Finding a wanted band gap among crystals that contain tin

Find one of 8 crystals that contain tin whose band gap is 0.49 eV, within 0.08 eV. You compute the candidates one after another using PBE+D3 in SIESTA. The crystal structures were relaxed with PBEsol before these calculations. For each candidate you already know the mean atomic mass, as listed here.

| candidate | mean atomic mass (u) |
|---|---|
| ZnSnO3 (R-3) | 46.42 |
| MgSnO3 (R32) | 38.20 |
| SnSiO4 (P-42_1m) | 35.13 |
| CdCu2SnS4 (I-42m) | 60.81 |
| CdSnO3 (R32) | 55.82 |
| ZnSnSb2 (I-42d) | 106.90 |
| ZnSnO3 (R32) | 46.42 |
| Sr2SnO4 (I4/mmm) | 51.14 |

The choice follows a trend from earlier results for crystals that contain tin. Where the mean atomic mass is higher, the band gap is mostly smaller. The first candidate is ZnSnSb2, and its band gap comes out as 0.00 eV. To raise the value, you take CdCu2SnS4, with a lower mean atomic mass (60.81 u), and obtain 0.19 eV. The value is too low. Next is CdSnO3, whose mean atomic mass of 55.82 u is lower, and the result is 0.49 eV. The value is close enough to 0.49 eV, so this crystal is the answer.